### Finding the thickness of a hydrogen-capped film with (11-20) faces at which SiGe3 (R3m) has the wanted electron affinity

The question for SiGe3 (R3m) is at which thickness of a hydrogen-capped film with (11-20) faces its electron affinity reaches 3.09 eV, within 0.02 eV. We answer it with PBE+D3 calculations in SIESTA 5.4.2. We did not relax the structures with the same method. They had been relaxed with LDA before these calculations. We can run the calculation at 5.9, 7.9, 9.8 and 11.8 Å, but not at settings between these values.

The first run, at 5.9 Å, gives 2.94 eV. The first run already used the setting at the end of the range, and its value came out too low. Only settings on one side remain, so the next run used 7.9 Å, which gave 3.09 eV. That result falls inside the tolerance, and the search ends after two runs.